# Searching crystals of space group P4/nmm for a target minimum optical phonon frequency

This memo tracks a search through 14 crystals of space group P4/nmm for a minimum optical phonon frequency of 94.63 cm⁻¹, within 3.00 cm⁻¹. Each candidate is run separately with PBEsol in the unnamed code.

For each candidate, the bulk modulus from earlier calculations is listed below.

| candidate | bulk modulus (GPa) |
|---|---|
| Cu2Ag3 | 132 |
| MoSiAs | 177 |
| ScHfSn | 89 |
| TaSiSb | 151 |
| ZrCoGe2 | 140 |
| TiPdSi | 153 |
| ThSO | 147 |
| ZrPtGe2 | 143 |
| YPt2Ge2 | 144 |
| LiMgBi | 37 |
| KLaZrO4 | 91 |
| BaIn2 | 28 |
| ThAl2Au2 | 127 |
| ZrHfN2 | 276 |

For crystals of space group P4/nmm, earlier results point to a trend: the bulk modulus and the minimum optical phonon frequency mostly rise together. So a higher bulk modulus suggests a higher minimum optical phonon frequency, and we pick accordingly.

The first candidate is MoSiAs, and its minimum optical phonon frequency comes out at 128.36 cm⁻¹. The result is above target, so a lower bulk modulus is called for. ThAl2Au2 has 127 GPa and comes out at 56.94 cm⁻¹. Linear estimate from the last two results: a bulk modulus of about 153 GPa. Among the candidates left, TiPdSi is closest (153 GPa) and gives 123.02 cm⁻¹. From the last two runs, a linear estimate suggests a bulk modulus near 142 GPa. ZrPtGe2 is closest among the rest at 143 GPa, and it comes out at 77.99 cm⁻¹. Too low. Next is ThSO, whose bulk modulus is higher at 147 GPa, and it gives 94.57 cm⁻¹. So this is the one, and the search ends here.